Task: determine the pressure for which the lattice parameter a of CaF2 (fluorite) equals 5.5119 Å to within 0.0080 Å, using PET-OMat-S calculations in UPET. We may carry out runs at 0, 2, 4 and 8 GPa and at no intermediate or additional settings.

Starting at 4 GPa, the calculation gives 5.4322 Å. So far the result is too low, and pressure usually shortens the lattice parameters. This points to 0 GPa, where we obtain 5.5171 Å.

That is close enough to the target, so we stop here. Exactly 5.5119 Å corresponds, by interpolation, to about 0.24 GPa.